The strain along [111] under uniaxial stress that gives C (diamond) a chosen mean nearest-neighbour distance

The target is a mean nearest-neighbour distance of 1.5222 Å for C (diamond), within 0.0020 Å. The setting to vary is strain along [111] under uniaxial stress. Each run uses PBEsol in Quantum ESPRESSO 7.5. The settings at which a calculation may be performed are restricted to -2.4, -1.2, 0, +1.2 and +2.4 %.

At +2.4 %, the first run yields 1.5420 Å. So far the result was too high. It is known that stretching a crystal usually moves its atoms apart. That pointed to +1.2 % as the next setting. The run gave 1.5405 Å. The result came closer to the target. The next run moves further, to −1.2 %. It yields 1.5223 Å. This is within the tolerance. The search ends here.